Search over biaxial strain in the (0001) plane for a target mean nearest-neighbour distance of SiC4 (R3m)

The target was a mean nearest-neighbour distance of 1.630 Å for SiC4 (R3m), with a tolerance of 0.001 Å, and the setting to find was the biaxial strain in the (0001) plane. All runs used GFN1-xTB in tblite 0.8.0. Runs were possible at -2, -1, 0, +1 and +2 % and at no other settings.

My first run was at 0 %. It gave 1.632 Å. The result so far was too high, and stretching a crystal usually moves its atoms apart. That pointed to -2 % as the next setting, which gave 1.627 Å. A linear estimate from the previous two points gave about -0.8 %. I ran the nearest available setting, -1 %, which gave 1.630 Å. That matched the target of 1.630 Å within the tolerance, so I stopped.